Which of 14 films with (010) faces has an electron affinity of 4.5 eV, within 0.1 eV? The electron affinity is calculated with PBEsol in VASP, one candidate at a time. Each candidate has a band gap from earlier calculations. These are listed below.

| candidate | crystal structure | film | band gap (eV) |
|---|---|---|---|
| Mg2ZnHgSe4(010) | Cm | 8.4 Å | 1.8 |
| ZrHfO4(010) | P2_1/m | 6.9 Å | 4.3 |
| Pb2TeS(010) | – | 8 Å, S at the surface | 0.5 |
| Cd2SnO4(010) | Pbam | 10.0 Å | 0.7 |
| Mg4TeSe3(010) | Cm | 10.8 Å | 2.5 |
| TaAlO4(010) | Pbcn | 5.6 Å | 4.4 |
| GeSe2(010) | Fdd2 | 21.6 Å | 1.4 |
| Al3GaIn2As3P3(010) | Cm | 12.1 Å | 1.1 |
| PbCO3(010) | – | 8 Å, O at the surface | 3.5 |
| Si7C(010) | Cm | 3.6 Å | 0.7 |
| Cd2BiAs(010) | – | 8 Å, Bi at the surface | 0.3 |
| LaTaO4(010) | Cmc2_1 | 14.7 Å | 3.3 |
| ZrTiO4(010) | P2/c | 15.4 Å | 3.1 |
| Li4SiGeO6(010) | Cm | 4.7 Å | 4.1 |

The search is guided by earlier results for films with (010) faces, in which a larger band gap mostly came with a smaller electron affinity. Run 1: Al3GaIn2As3P3(010), with an electron affinity of 4.2 eV. The value is too low. The candidate Si7C(010) has a smaller band gap, 0.7 eV, and its result is 4.4 eV. The search ends with this crystal.